## Finding the pressure at which HfWO5 (Pmma) reaches a chosen lattice parameter a

This part asks at which pressure the lattice parameter a of HfWO5 (Pmma) comes to 7.3020 Å, with a tolerance of 0.0060 Å. To answer this, calculations were run with PET-MAD-S 1.6 in UPET 0.3.1. Calculations can only be carried out at the following settings: 0, 2.5, 5 and 10 GPa.

The search starts at 0 GPa, where the result is 7.3638 Å. The current result is too high. From physics it is known that pressure usually shortens the lattice parameters. Following this, the next run used 5 GPa and gave 7.3045 Å. With this value inside the tolerance, the search is finished.